Aim: to find the biaxial strain in the (0001) plane at which the density of Ga3InS4 (P3m1) reaches 4.09 g/cm³, within 0.01 g/cm³. Method: rev-vdW-DF2 calculations in VASP. The protocol allows calculations at -1, 0, +1 and +2 % and at no intermediate or further settings.

Run 1, at +1 %, gives 4.03 g/cm³. At this stage the result is too low, and stretching a crystal usually lowers its density. Setting 0 % is therefore run next. It gives 4.09 g/cm³. The result agrees with the target of 4.09 g/cm³ to within the tolerance, so the search is complete after two runs.